Among 11 crystals that contain zinc, a crystal with a formation energy of -2.9537 eV/atom (tolerance 0.0700 eV/atom) is sought. Candidates are calculated one after the other with LDA using SIESTA.

The table below lists the candidates together with their mean nearest-neighbour distance, as obtained in earlier calculations.

<table>
<tr><th>candidate</th><th>mean nearest-neighbour distance (Å)</th></tr>
<tr><td>ZnSe (P6_222)</td><td>2.449</td></tr>
<tr><td>MgZn3Bi2S (P4/mmm)</td><td>2.730</td></tr>
<tr><td>Zn2Ni3Sn2 (C2/m)</td><td>2.424</td></tr>
<tr><td>Zn5Te4Se (R3m)</td><td>2.539</td></tr>
<tr><td>ZrZnSeO2 (P4/mmm)</td><td>2.300</td></tr>
<tr><td>MgZnSi2O6 (R3)</td><td>1.806</td></tr>
<tr><td>ZnAu (CsCl type)</td><td>2.685</td></tr>
<tr><td>Mg3ZnSi2 (Pn-3m)</td><td>2.668</td></tr>
<tr><td>ZnIn2Se4 (I-4)</td><td>2.490</td></tr>
<tr><td>Zn2PCl (P3m1)</td><td>2.314</td></tr>
<tr><td>MgZnSi2Sb2As2 (C2)</td><td>2.470</td></tr>
</table>

For crystals that contain zinc, a higher formation energy has mostly been found together with a larger mean nearest-neighbour distance in earlier results, and candidates are chosen on this basis. A first calculation is made for MgZnSi2Sb2As2, giving -0.0413 eV/atom. Too high a value calls for a smaller mean nearest-neighbour distance, and MgZnSi2O6, with 1.806 Å, is calculated next, yielding -2.9884 eV/atom. This crystal is accordingly taken as the one that was looked for, and no further crystals are examined.